Search log for HgPbSeS (Pmm2): which pressure gives a change in volume per atom of -9.29 %, with a tolerance of 0.30 %? Each point is a PBEsol calculation in VASP. Runs can be done at 1.5, 3, 4.5 and 6 GPa only.

A first run is made at 3 GPa and gives -7.55 %. Above target so far. To find out which way to go, the next run is at 6 GPa and gives -10.90 %. From the last two runs, a linear estimate gives roughly 4.6 GPa. The closest setting that can be run is 4.5 GPa, and it yields -9.31 %. Done after three runs: 4.5 GPa gives -9.31 %, close enough to -9.29 %.